We want to find the strain along [001] under uniaxial stress at which SiO2 (P4_12_12) has a density of 2.26 g/cm³, give or take 0.01 g/cm³. To get there, we run PBEsol in VASP. The runs are limited to -2, -1, 0, +1 and +2 %, with nothing in between.

Our first run is at 0 %, and it comes out at 2.23 g/cm³. We know that stretching a crystal usually lowers its density. With the current value too low, the sensible next step is -1 %, and that gives 2.26 g/cm³. This is close enough to 2.26 g/cm³, within the tolerance, so the search is done after two runs.